Which of the crystals that contain aluminium has the wanted band gap

This search looks among 17 crystals that contain aluminium for a band gap of 3.82 eV, within 0.20 eV, calculating one candidate at a time with PBEsol+D3(BJ) in Quantum ESPRESSO 7.5. r2SCAN was used beforehand to relax the crystal structures.

Known values of mean atomic mass for all candidates are as follows.

```
candidate           mean atomic mass (u)
AlIn3As4 (P-43m)                    83.9
AlN (rock salt)                     20.5
AlGa2InAs4 (P-42m)                  72.6
Al3Ga2AsP4 (Imm2)                   41.9
Al3Ga2Sb4P (R3m)                    73.8
AlGaIn2As4 (P-42m)                  78.3
Ga3AlAs4 (P-43m)                    67.0
Al4CO4 (Cmc2_1)                     20.4
AlN (wurtzite)                      20.5
AlInSbAs (P3m1)                     84.6
AlBAs2 (P-3m1)                      46.9
AlIn2Sb2As (P3m1)                   95.8
AlSb (zinc blende)                  74.4
Al3Ga2Sb4As (Imm2)                  78.2
Al2Cu (I4/mmm)                      39.2
AlP (zinc blende)                   29.0
Al2Cu (I4/mcm)                      39.2
```

For crystals that contain aluminium, earlier results indicate that the band gap is mostly smaller where the mean atomic mass is higher, which informs the choice of candidate.

The first candidate is Ga3AlAs4, with a band gap of 0.73 eV.

Al4CO4 follows, as its mean atomic mass of 20.4 u is lower and the last result was too low. The result is 3.82 eV.

With the target of 3.82 eV met within the tolerance, this crystal is the one that was looked for.